**Finding the strain along [001] under uniaxial stress that gives Zr4Co7Ge6 (Im-3m) a chosen uniaxial stress**

The task is to find the strain along [001] under uniaxial stress at which the uniaxial stress of Zr4Co7Ge6 (Im-3m) reaches -6.33 GPa, within 0.60 GPa. We answer this with MACE-MPA-0 calculations in MACE 0.3.16. Runs are limited to -3, -1.5, +1.5 and +3 %, and no other setting can be chosen.

A first run at +3 % yields 6.03 GPa. The next run uses +1.5 %. It was chosen because the value so far is too high and because more stretching needs more tensile stress. The result is 3.09 GPa. A linear estimate based on the last two runs points to about -3.3 %. At -3 %, the closest setting available, we obtain -6.46 GPa. This meets the target within the tolerance, and the search is complete after three runs.